A crystal with a specified maximum gap near the Fermi level from among point defects in crystals that contain chlorine

The aim was to identify, among 15 point defects in crystals that contain chlorine, a crystal whose maximum gap near the Fermi level is 3.86 eV to within 0.10 eV, with each candidate calculated in turn by PBEsol in VASP.

For each candidate, the table below gives the change in volume per atom obtained in earlier calculations.

```
candidate,crystal structure,defect,change in volume (%)
Mg4AsCl5,P-62m,"S-doped, cell of 30 atoms",0.7
CsRbCl2,P4/mmm,"I-doped, cell of 32 atoms",2.6
Cs2AgBiCl6,Fm-3m,"Pb-doped, cell of 40 atoms",4.4
Li3ClO,Pm-3m,"Te-doped, cell of 40 atoms",3.1
Cs2BrCl,P4/mmm,"O-doped, cell of 32 atoms",0.7
NaClO3,P2_1/m,"Br-doped, cell of 30 atoms",1.5
K2NaCl3,P-3m1,"Cs-doped, cell of 24 atoms",3.2
CaCl2,Pnnm,6.25% S,-0.2
Ba2CuClO2,R-3m,"Pd-doped, cell of 24 atoms",0.4
Rb2PdCl6,Fm-3m,"K-doped, cell of 36 atoms",-0.7
AlH6ClO4,C2/c,"Se-doped, cell of 48 atoms",1.2
CsRbLiInCl6,F-43m,"Ge-doped, cell of 40 atoms",-0.8
LiBiCl6,R-3,"Na-doped, cell of 32 atoms",2.6
KCl,rock salt,"Ba-doped, cell of 32 atoms",3.6
CdHClO,P6_3mc,"Al-doped, cell of 32 atoms",-1.3
```

For point defects in crystals that contain chlorine, earlier results indicate that the maximum gap near the Fermi level is mostly larger where the change in volume per atom is larger. We use this to guide the choice.

The first candidate is S-doped Mg4AsCl5, with a calculated maximum gap near the Fermi level of 2.28 eV. With the result below the target, we turned to Te-doped Li3ClO, whose change in volume per atom of 3.1 % is larger, and found 3.79 eV. This matches the target of 3.86 eV within the tolerance, so this crystal is the one in question.